One of 13 crystals that contain barium is wanted whose effective hole mass is 0.828 mₑ within 0.100 mₑ. The effective hole mass comes from r2SCAN runs in VASP, one crystal per run.

The candidates and their minimum direct gaps, as obtained in earlier calculations:

```
candidate,structure,minimum direct gap (eV)
BaHfTi2O7,Imma,3.0
BaZrAl2O6,R32,3.5
Ba2WPbO6,I4/m,2.4
BaMoSe4,I4_1/a,0.9
BaSrZrTiO6,Pmmm,2.8
Ba3SrMo4O16,P1,4.4
BaHfS3,P3m1,1.9
BaCaTi2O6,Amm2,2.8
BaCaTi2O6,P4mm,2.7
Ba3Sn2,P4_32_12,0.8
Ba2Sr2P2O,I4/mmm,0.9
BaTiAl2O6,R32,1.9
Ba3CaTa2O9,P6_3/mmc,4.2
```

The minimum direct gap serves as a guide here, since earlier results for crystals that contain barium show that a larger minimum direct gap mostly comes with a larger effective hole mass.

1. Starting with Ba2Sr2P2O, the effective hole mass comes out at 0.355 mₑ.
2. The result is below the target. We move to a larger minimum direct gap and take BaHfS3 (1.9 eV), which gives 0.874 mₑ.

This crystal matches the target value 0.828 mₑ, so the search stops after two runs.